The question was which of these 12 cadmium-doped crystals reaches a substitution energy of 1.19 eV, give or take 0.10 eV. I worked through them one by one with MACE-MPA-0+D3(BJ) in MACE 0.3.16.

Here is the distance to the site's neighbours for each candidate, taken from earlier calculations:

```json
[
  {"candidate": "InCuO2", "crystal structure": "R-3m", "defect": "Cd-doped, cell of 28 atoms", "mean distance to neighbours (Å)": 2.32},
  {"candidate": "CuInS2", "crystal structure": "P6_3/mmc", "defect": "Cd-doped, cell of 32 atoms", "mean distance to neighbours (Å)": 2.33},
  {"candidate": "TaBO4", "crystal structure": "I4_1/amd", "defect": "Cd-doped, cell of 36 atoms", "mean distance to neighbours (Å)": 2.15},
  {"candidate": "GaInTe2", "crystal structure": "P-6m2", "defect": "Cd-doped, cell of 32 atoms", "mean distance to neighbours (Å)": 2.82},
  {"candidate": "GaAlAs2", "crystal structure": "P3m1", "defect": "Cd-doped, cell of 48 atoms", "mean distance to neighbours (Å)": 2.59},
  {"candidate": "GaIn2Se3", "crystal structure": "P1", "defect": "Cd-doped, cell of 36 atoms", "mean distance to neighbours (Å)": 2.70},
  {"candidate": "Zn2GaNO2", "crystal structure": "Cmc2_1", "defect": "Cd-doped, cell of 36 atoms", "mean distance to neighbours (Å)": 2.19},
  {"candidate": "Ga3Te2Se", "crystal structure": "C2/m", "defect": "Cd-doped, cell of 36 atoms", "mean distance to neighbours (Å)": 2.72},
  {"candidate": "Al4Se3S", "crystal structure": "P3m1", "defect": "Cd-doped, cell of 32 atoms", "mean distance to neighbours (Å)": 2.56},
  {"candidate": "Al2In2Sb3As", "crystal structure": "Pmm2", "defect": "Cd-doped, cell of 32 atoms", "mean distance to neighbours (Å)": 2.73},
  {"candidate": "ZnIn2SnAs4", "crystal structure": "I-42m", "defect": "Cd-doped, cell of 32 atoms", "mean distance to neighbours (Å)": 2.64},
  {"candidate": "NaLi4F5", "crystal structure": "I4/mmm", "defect": "Cd-doped, cell of 50 atoms", "mean distance to neighbours (Å)": 2.22}
]
```

Earlier results for cadmium-doped crystals show that those with a larger distance to the site's neighbours mostly have a lower substitution energy, so I used that to guide my choice.

1. First up was Cd-doped GaInTe2, at 0.33 eV.
2. That was too low. I tried Cd-doped Al2In2Sb3As next, with a distance to the site's neighbours of 2.73 Å, which is smaller, and found 0.20 eV.
3. Cd-doped Al2In2Sb3As moved the result away from the target despite its distance to the site's neighbours, which shows that distance to the site's neighbours isn't the whole story. The search went on from there. As the last result was too low, the search moved to a smaller distance to the site's neighbours and took Cd-doped ZnIn2SnAs4 (2.64 Å), giving 0.25 eV.
4. Too low. Next I took Cd-doped Al4Se3S, whose distance to the site's neighbours is smaller (2.56 Å), and got 1.20 eV.

So this one fits, and I did not need to look further.